The aim is to find which of 13 crystals that contain oxygen has a volume per atom of 10.973 Å³, within 0.300 Å³. The volume per atom is calculated for one candidate at a time with BLYP in SIESTA 5.4.2.

For every candidate, the mean atomic mass is known beforehand, as shown below.

```
candidate	structure	mean atomic mass (u)
CoAgO2	P4/mmm	50
LiScO2	I4_1/amd	21
SrHfO3	cubic perovskite	63
ZnIn4CuO8	F-43m	51
HgBiO2	P6_3/mmc	110
Ca2HfSnO6	Amm2	47
Mn3CrO6	R3	31
CaHfO3	cubic perovskite	53
KTaO3	cubic perovskite	54
SrHfSi3O9	P-6c2	35
Ta2O5	Pbam	63
MgZn5O6	Cm	37
TaNbO5	Pmc2_1	51
```

Earlier results for crystals that contain oxygen show that those with a higher mean atomic mass mostly have a larger volume per atom. This was used to guide the choice of the next candidate.

For the first candidate, SrHfSi3O9, the result is 14.258 Å³. This is too high, so a crystal with a lower mean atomic mass is next: LiScO2, whose mean atomic mass is 21 u. It gives 10.777 Å³. This crystal meets the target within the tolerance, which ended the search after two runs.